The task: find the share of Ca replaced by Pb at which CaSe (rock salt) has a linear thermal expansion coefficient at 300 K of 19.6 ×10⁻⁶/K, within 0.2 ×10⁻⁶/K. We calculate with PBEsol in VASP. The answer has to come from a fixed set of settings, because runs are possible only at 0, 25, 50, 75 and 100 %.

At 25 %, our first run yields 14.8 ×10⁻⁶/K. That is too low, and one run does not show which way to go, so we try 50 %. It gives 16.3 ×10⁻⁶/K. We are moving toward the target, but too slowly. A run further on, at 75 %, gives 17.4 ×10⁻⁶/K. The value approaches the target but does not reach it. At 100 %, further along, we get 19.5 ×10⁻⁶/K. This is within the tolerance, so the search stops here.

Here are all the runs from this section, in the order we carried them out.

| share replaced (%) | linear thermal expansion at 300 K (×10⁻⁶/K) |
|---|---|
| 25 | 14.8 |
| 50 | 16.3 |
| 75 | 17.4 |
| 100 | 19.5 |